# Search among crystals that contain copper for a target elastic constant C11

This section describes how I searched 11 crystals that contain copper for an elastic constant C11 of 117 GPa (within 5 GPa), computing the elastic constant C11 for each candidate in turn with MACE-MPA-0 in MACE.

For reference, the candidates and their volume per atom, known from earlier calculations, are:

```
candidate          volume per atom (Å³)
Co2CuAg (P4mm)                     13.1
AlCu2Pt (I-4m2)                    13.3
InCoCu (P6_3/mmc)                  14.6
AlGaCu2O4 (P-3m1)                  10.9
Co2CuW (P3m1)                      12.7
Ti3Al2Cu2 (I4mm)                   14.9
NiCu2 (fluorite)                   14.1
Al2CuRh (Heusler)                  13.3
Ni4CuPdSn2 (R-3m)                  13.7
LaYCu2Sb4 (P4mm)                   24.2
NiCu2Ag (P4mm)                     13.3
```

In earlier results for crystals that contain copper, the ones whose volume per atom is larger mostly have an elastic constant C11 that is lower. This trend, which I apply only within crystals that contain copper, guided the choice. The first candidate is AlCu2Pt, whose elastic constant C11 comes out as 210 GPa. To bring the result down, I turned to Ti3Al2Cu2, which has a larger volume per atom of 14.9 Å³. Its result is 182 GPa. The value is above the target. Moving to a larger volume per atom, I calculated LaYCu2Sb4, whose volume per atom is 24.2 Å³, and found 115 GPa. That is within the tolerance of the target, and I stopped the search at this crystal.